For HfSnSeS3 (Cm), the aim is a density of 5.459 g/cm³, within 0.020 g/cm³. The biaxial strain in the (001) plane is varied, and each setting is calculated with rev-vdW-DF2 in CP2K 2026.2. Calculations are available only at -2, -1, 0, +1 and +2 %.

The first setting tried is 0 %. It gives 5.543 g/cm³. Because stretching a crystal usually lowers its density, the search can respond to a value that is too high in a definite way. It continues with +1 %. That run gives 5.469 g/cm³. The target of 5.459 g/cm³ is thus met within the tolerance. The search ends after two runs.